To find which of 9 crystals of space group P-6m2 that contain oxygen has a shear modulus of 68.30 GPa, within 1.00 GPa, we run PBEsol calculations in GPAW on one candidate at a time.

Each candidate's formation energy is known from earlier calculations and is shown below.

\begin{tabular}{lr}
\hline
candidate & formation energy (eV/atom) \\
\hline
LuY2ScO6 & -3.5886 \\
LaScO3 & -3.2464 \\
LaLuO3 & -3.2624 \\
CuAgBi2O4 & -0.7705 \\
CaPbO2 & -1.8764 \\
Y2CuAgO4 & -2.3688 \\
BaCaO2 & -2.6299 \\
La2LuScO6 & -3.5047 \\
SrCaO2 & -2.7782 \\
\hline
\end{tabular}

We can use a trend from earlier results: in crystals of space group P-6m2 that contain oxygen, a higher formation energy usually comes with a lower shear modulus.

Candidate one is SrCaO2, and its shear modulus is 52.02 GPa. That is too low, so the next crystal should have a lower formation energy: LuY2ScO6, with −3.5886 eV/atom. It gives 68.51 GPa. This crystal meets the target within the tolerance, and the search ends after two runs.